**Target volume per atom for TaVS5 (I4mm): search over pressure**

The search looks for the pressure that brings the volume per atom of TaVS5 (I4mm) to 28.2 Å³ within 0.2 Å³, using PBEsol calculations in Quantum ESPRESSO 7.5. Each run must use one of the following settings: 0, 1.5, 3, 4.5 and 6 GPa.

Starting at 0 GPa, the result is 30.9 Å³. The value is too high, and pressure lowers the volume per atom. The next setting is therefore 3 GPa, with a result of 29.2 Å³. Drawing a straight line through the last two runs puts the target at about 4.8 GPa. The run at 4.5 GPa, nearest to it, gives 28.3 Å³. That is close enough to 28.2 Å³, and no further runs are made.